Here the task is to tune the biaxial strain in the (0001) plane until the Fermi velocity of LaNd (R-3m) is 2.111 ×10⁵ m/s, within 0.020 ×10⁵ m/s. The runs are done with PBE in VASP. In this exercise, calculations are limited to -1.5, -0.75, 0, +0.75 and +1.5 %.

The first run, at 0 %, gives 2.003 ×10⁵ m/s.

Too low so far. Since one run says nothing about the direction, we add a run at +1.5 %. It gives 0.816 ×10⁵ m/s.

That moved away from the target. We therefore turn around and try -0.75 %, which gives 2.057 ×10⁵ m/s.

That moved toward the target, but not far enough. The next run is further on, at -1.5 %, and gives 2.115 ×10⁵ m/s.

That meets the target of 2.111 ×10⁵ m/s within the tolerance, and the search ends.